This entry determines the biaxial strain in the (0001) plane at which the strain normal to the plane of Si2GeSn (P3m1) reaches 0.3 %, within 0.1 %, using PBE calculations in CP2K 2026.2. Calculations are available only at the following settings: -2, -1, +1 and +2 %.

Starting at +2 % yields -0.5 %.
The value so far is too low. Since a crystal that is stretched in a plane usually gets thinner across it, the next setting is +1 %, on the side this points to. It gives -0.3 %.
On a straight line through the previous two results the target falls at about -2.0 %. Running at -2 %, the nearest setting, gives 0.7 %.
Drawing a straight line through the two latest results puts the target near -0.8 %. At -1 %, the nearest setting, the result is 0.3 %.
With that, the result lies within the tolerance, and the search stops after four runs.

The runs described above are listed below in the order in which they were made.

```
strain (%)	normal strain (%)
2	-0.5
1	-0.3
-2	0.7
-1	0.3
```